**Screening crystals of three elements by minimum direct gap**

This part of the data set looks for a crystal among 9 crystals of three elements whose minimum direct gap is 2.676 eV, to within 0.060 eV. Candidates are calculated one after the other with revPBE in Quantum ESPRESSO 7.5. The crystal structures used here had already been relaxed with r2SCAN before these calculations were run.

For every candidate, the mean atomic mass is known in advance and is listed in the following table.

\begin{tabular}{lrr}
\hline
candidate & structure & mean atomic mass (u) \\
\hline
SnSiO4 & P2\_1/c & 35.1 \\
Hf3Si3N8 & P31c & 52.3 \\
HfP2S6 & Fdd2 & 48.1 \\
Ag2PbO2 & C2/c & 91.0 \\
CdPbTe2 & I4/mcm & 143.7 \\
ZrSiO4 & F-43m & 30.6 \\
Al3Ga5N8 & P3m1 & 33.9 \\
KYS2 & R-3m & 48.0 \\
Na3SbS4 & I-43m & 39.9 \\
\hline
\end{tabular}

Earlier results for crystals of three elements show that those with a higher mean atomic mass mostly have a smaller minimum direct gap, and this guided the choice of candidates.

The search starts with ZrSiO4, whose minimum direct gap comes out at 5.109 eV.

That result is too high, so the next candidate is a crystal with a higher mean atomic mass: Ag2PbO2, whose mean atomic mass is 91.0 u. It gives 1.641 eV.

That result is too low, so the next candidate is a crystal with a lower mean atomic mass: Hf3Si3N8, whose mean atomic mass is 52.3 u. It gives 2.680 eV.

The search ends with Hf3Si3N8, whose value of 2.680 eV meets the target after three runs in total.